For Si2CN4 (Aea2), we look for the biaxial strain in the (001) plane at which the effective electron mass comes to 1.540 mₑ, allowing 0.010 mₑ either way. We use GFN1-xTB in tblite for each calculation. We can only run the calculations at the following settings: -1, 0, +1 and +2 %. Values in between are not available.

Our first run is at 0 %. It gives 1.602 mₑ. The result is too high, but a single run does not show which way to move. A second run at +2 % gives 1.488 mₑ. With a straight line through the two latest results, we expect the target near +1.1 %. The nearest setting we have is +1 %, and there we get 1.533 mₑ. This falls within the tolerance, so the search is finished.

To sum up, this table shows each run we made, in the same order as in the text.

| strain (%) | electron mass (mₑ) |
|---|---|
| 0 | 1.602 |
| 2 | 1.488 |
| 1 | 1.533 |